### Progress on finding the biaxial strain in the (10-10) plane that gives Nb2CN (R-3m) the wanted density

At what biaxial strain in the (10-10) plane does the density of Nb2CN (R-3m) come to 7.98 g/cm³, within 0.02 g/cm³? To answer this, we ran calculations with PBEsol in VASP 6.6.1 at a sequence of settings. The set of settings we were able to run comprises -1, 0, +1 and +2 % and nothing else.

A first run at −1 % yielded 8.23 g/cm³. Since stretching a crystal usually lowers its density, and the value found so far was too high, the search shifted to 0 %, where the result was 8.12 g/cm³. A straight line through the last two runs reaches the target at about +1.3 %. The nearest available setting is +1 %, and the run there gave 8.02 g/cm³. The value moved toward the target but did not reach it, so we pushed on to +2 % and obtained 7.91 g/cm³. With the neighbouring settings +1 % and +2 % bracketing the target of 7.98 g/cm³ but neither result within the tolerance, the search concluded without success. Of the two, +1 % came nearest, at 8.02 g/cm³. Linear interpolation between them gives an estimate of about +1.4 %.